Among 8 crystals with the bcc structure, a crystal with a bulk modulus of 177.81 GPa ± 9.00 GPa is sought. Candidates are calculated one after another using UPET 0.3.1 at the PET-OMAD-S level.

Earlier calculations provide the volume per atom for every candidate, as shown below.

```
candidate  volume per atom (Å³)
Cr                       11.101
Mo                       15.332
Sb                       25.939
Ca                       40.051
Li                       20.236
Ta                       17.665
Tl                       28.488
Be                        7.785
```

In earlier results for crystals with the bcc structure, the volume per atom and the bulk modulus mostly move in opposite directions: a larger volume per atom goes with a lower bulk modulus. This trend is used in selecting the next candidate. Starting with Tl, a value of 33.96 GPa was obtained. Being below the target, the result points to a smaller volume per atom. For Mo (volume per atom 15.332 Å³), the calculation gave 258.54 GPa. A straight line through the last two results put the target at a volume per atom of about 20.061 Å³. Of the remaining candidates, Li came nearest (20.236 Å³) and gave 13.26 GPa. A linear estimate from the last two points places the target near a volume per atom of 16.946 Å³. The closest remaining candidate is Ta, at 17.665 Å³, which yielded 177.34 GPa. The result lies within the tolerance, and the crystal is taken as the one that was looked for.